## Reaching a chosen maximum zone-centre phonon frequency without LO shift in Ca2Ti2MnO8 (C2/m) by adjusting biaxial strain in the (001) plane

We want to find the biaxial strain in the (001) plane at which Ca2Ti2MnO8 (C2/m) attains a maximum zone-centre phonon frequency without LO shift of 667 cm⁻¹, to within 1 cm⁻¹. This is done with a series of calculations using PET-OMat-S in UPET 0.3.1. A run is possible at each of -1, 0, +1 and +2 %, and these are the only settings we can use.

At 0 %, the initial run gives a value of 659 cm⁻¹. So far the value is below the target. To learn which way to go, we make a second run at +1 %, and it returns 649 cm⁻¹.

A straight line through the last two runs reaches the target at about -0.8 %. The nearest available setting is -1 %, and there the result is 667 cm⁻¹. With this result inside the tolerance, the search stops, having taken three runs in total.